Among 13 films that contain antimony, one is to be found whose electron affinity equals 4.074 eV within a tolerance of 0.040 eV. The candidates are calculated one after another, with PBEsol in VASP.

Earlier calculations give the mean nearest-neighbour distance of the candidates, which is tabulated below.

```json
[
  {"candidate": "Al3Ga2Sb4P(11-20)", "crystal structure": "R3m", "film": "8.5 Å", "mean nearest-neighbour distance (Å)": 2.56},
  {"candidate": "Al2Ga2InSb5(11-20)", "crystal structure": "R3m", "film": "8.8 Å", "mean nearest-neighbour distance (Å)": 2.67},
  {"candidate": "NaSbTeSe(11-20)", "crystal structure": "R3m", "film": "4.2 Å", "mean nearest-neighbour distance (Å)": 2.69},
  {"candidate": "Y2CoAgSb2(11-20)", "crystal structure": "R3m", "film": "9.1 Å", "mean nearest-neighbour distance (Å)": 2.65},
  {"candidate": "Al2InSb3(100)", "crystal structure": "I-4m2", "film": "4.4 Å", "mean nearest-neighbour distance (Å)": 2.66},
  {"candidate": "GaSb(10-10)", "crystal structure": "wurtzite", "film": "7.5 Å", "mean nearest-neighbour distance (Å)": 2.61},
  {"candidate": "AlIn2Sb2P(11-20)", "crystal structure": "P3m1", "film": "6.5 Å", "mean nearest-neighbour distance (Å)": 2.61},
  {"candidate": "OsSbSe(100)", "crystal structure": "P2_1/c", "film": "11.7 Å", "mean nearest-neighbour distance (Å)": 2.47},
  {"candidate": "Ga2In2Sb3P(11-20)", "crystal structure": "–", "film": "9 Å, P at the surface", "mean nearest-neighbour distance (Å)": 2.54},
  {"candidate": "Al3Ga2Sb4As(11-20)", "crystal structure": "R3m", "film": "8.6 Å", "mean nearest-neighbour distance (Å)": 2.59},
  {"candidate": "Al6SbAsP4(010)", "crystal structure": "Cm", "film": "11.9 Å", "mean nearest-neighbour distance (Å)": 2.38},
  {"candidate": "AlInBSb3(010)", "crystal structure": "Cm", "film": "8.3 Å", "mean nearest-neighbour distance (Å)": 2.42},
  {"candidate": "KSbS2(001)", "crystal structure": "C2/c", "film": "14.6 Å", "mean nearest-neighbour distance (Å)": 2.61}
]
```

Earlier results for films that contain antimony show that those with a larger mean nearest-neighbour distance mostly have a smaller electron affinity. This is used to guide the choice of the next candidate.

A first calculation is made for Al3Ga2Sb4As(11-20), giving 4.173 eV. This is too high, so a crystal with a larger mean nearest-neighbour distance is taken next: GaSb(10-10), whose mean nearest-neighbour distance is 2.61 Å. It gives 4.093 eV. This crystal is therefore the one sought, and the search is ended.